We want the strain along [001] under uniaxial stress that brings the band gap of Al4GaAs5 (Cm) to 1.73 eV, to within 0.01 eV. Calculations with r2SCAN in GPAW 26.7.0 are used to find it. Calculations are available only at the following settings: -3, -2, -1 and 0 %.

The first run, at 0 %, gives 1.81 eV.

With the first result too high and the first setting already at the edge of the range, there is only one direction left to search. Running -1 % next gives 1.73 eV. This meets the target within the tolerance, and the search is complete after two runs.